**Selecting from crystals of space group Cm on the basis of minimum direct gap**

This study searches 16 crystals of space group Cm for a minimum direct gap of 2.114 eV within 0.100 eV. Each candidate is evaluated in turn with HSE06@PBE as implemented in GPAW 26.7.0. The crystal structures had previously been relaxed with PBE. The candidates and their known values of the mean atomic mass are given in the following table.

| candidate | mean atomic mass (u) |
|---|---|
| Tl6SbPO6 | 105 |
| Zn2CdSe2S | 72 |
| Al2SbP | 52 |
| Cd6Te3Se2S | 104 |
| CdPbS2 | 96 |
| Rb4P3Br3 | 67 |
| Ca2Mg4Bi3As | 88 |
| AlGa3P4 | 45 |
| MgCd5O6 | 57 |
| MgZn4CdO6 | 41 |
| In2SiGeO7 | 40 |
| Y2AlBN4 | 34 |
| KAgN2O4 | 30 |
| Ba3SrBr4O2 | 85 |
| Ge2SnTe2S | 92 |
| Zn3Cd5S8 | 63 |

For crystals of space group Cm, earlier data suggest that the minimum direct gap is mostly smaller where the mean atomic mass is higher, which is used to direct the search.

1. For the first candidate, MgZn4CdO6, the calculated minimum direct gap is 2.342 eV.
2. With the value too high, a higher mean atomic mass is sought, and AlGa3P4 (45 u) is selected. It returns 2.143 eV.

As this matches the target within the tolerance, the crystal sought has been found and the search terminates.